**Finding the share of S replaced by Te at which GeSnS3 (P2_1/c) reaches a target mean nearest-neighbour distance**

The target for GeSnS3 (P2_1/c) is a mean nearest-neighbour distance of 2.74 Å, within 0.02 Å. The setting to find is the share of S replaced by Te, and rVV10 calculations in the unnamed code are used for it. Only a fixed set of settings can be run here: 0, 16.7, 50, 75 and 100 %.

We start at 16.7 % and get 2.39 Å. That falls short of the target. A second run at 0 % should show the direction, and it gives 2.34 Å.

That moved the wrong way. We switch to the other side and try 50 %, which gives 2.48 Å. That step went the right way but not far enough, so the next run is further on, at 100 %. It gives 2.74 Å. The search ends at 100 %, where 2.74 Å is close enough to 2.74 Å.